This memo tracks a search on LiI (rock salt). The biaxial strain in the (001) plane is varied until the birefringence is 0.0070 within 0.0005. All runs use PBEsol in VASP. The run grid is fixed at -3, -2, -1 and 0 %. Points between these settings cannot be run.

We begin at 0 % and get 0.0000.

The first run used a setting at the end of the range. Its result was too low. Only settings on one side remain. The next run uses −1 %. It gives 0.0048.

Still short of the target. We continue in the same direction to −3 % and get 0.0094.

By a straight line through the last two results, the target lies at about −2.0 %. Closest setting: −2 %. It gives 0.0071.

This is within the tolerance. The search ends after four runs.